**Setting the pressure so that Co2NiPtSi4 (Pm) has the required density**

Task: determine the pressure for which the density of Co2NiPtSi4 (Pm) equals 8.161 g/cm³ to within 0.010 g/cm³, using PBEsol calculations in VASP 6.6.1. We may carry out runs at 0, 1.5, 3, 4.5 and 6 GPa and at no intermediate or additional settings.

The first run, at 0 GPa, gives 8.107 g/cm³. At present the value is too low. It is known that pressure raises the density, so the search moves to 3 GPa. This gives 8.226 g/cm³. Linearly, the target would lie at about 1.4 GPa. The closest setting available is 1.5 GPa. It gives 8.167 g/cm³. This falls within the tolerance, which ends the search.